We're looking through 11 films that contain antimony for an ionisation energy of 4.79 eV, with a tolerance of 0.06 eV. The ionisation energy of each candidate is calculated with PBEsol in VASP as we go. So we start from what earlier calculations give for the mean nearest-neighbour distance of each candidate:

| candidate | crystal structure | film | mean nearest-neighbour distance (Å) |
|---|---|---|---|
| ScPdSb(110) | – | 9 Å, Sb at the surface | 2.6467 |
| Ga3SbAs2(100) | I-4m2 | 8.2 Å | 2.4771 |
| Sc2Sb2Te5Se(010) | Cm | 8.0 Å | 2.7496 |
| InBSbP(11-20) | P3m1 | 3.9 Å | 2.1105 |
| Ca4Sb2Se(11-20) | P-6m2 | 7.4 Å | 2.8871 |
| ZnSiSbAs(11-20) | – | 8 Å, As at the surface | 2.3976 |
| BaSbBr(010) | Fdd2 | 7.7 Å | 2.9797 |
| InSb(10-10) | wurtzite | 15.9 Å | 2.8031 |
| Al5SbAs3P(010) | Cm | 4.1 Å | 2.3874 |
| AlSb(11-20) | wurtzite | 13.0 Å | 2.6519 |
| CdSb(001) | Pbca | 8.5 Å | 2.7868 |

Going by earlier results for films that contain antimony, those whose mean nearest-neighbour distance is larger mostly have an ionisation energy that is lower. That steers the next pick.

1. The first candidate is BaSbBr(010), and it gives 3.24 eV.
2. The result lies below the target. The next candidate therefore has a smaller mean nearest-neighbour distance, namely ZnSiSbAs(11-20) at 2.3976 Å, and gives 4.87 eV.
3. The result exceeds the target, and the search turns to a larger mean nearest-neighbour distance. The choice is Ga3SbAs2(100), at 2.4771 Å, which yields 4.68 eV.

So this is where the search ends up after three runs. From the results so far and the rule we used to steer it, the crystal we want should have a mean nearest-neighbour distance between 2.3976 Å and 2.4771 Å, with 4.79 eV as the goal. None of the candidates we haven't tried yet falls inside that range. The closest result was for ZnSiSbAs(11-20), at 4.87 eV.